Which pressure gives the target density in LuSc2AlO6 (P-6m2)

Aim: find the pressure at which LuSc2AlO6 (P-6m2) has a density of 5.50 g/cm³, within 0.01 g/cm³. Method: PET-MAD-S 1.6, run in UPET 0.3.1. No setting other than 0, 1.5, 3 and 6 GPa can be run.

A first run is made at 0 GPa. It gives 5.41 g/cm³.

So far the result is too low. It is known that pressure raises the density. The search therefore moves to 1.5 GPa, which gives 5.45 g/cm³.

On a linear estimate the target lies at about 3.4 GPa. The nearest setting that can be used is 3 GPa. It gives 5.50 g/cm³.

This lies close enough to the target of 5.50 g/cm³, and the search stops after three runs.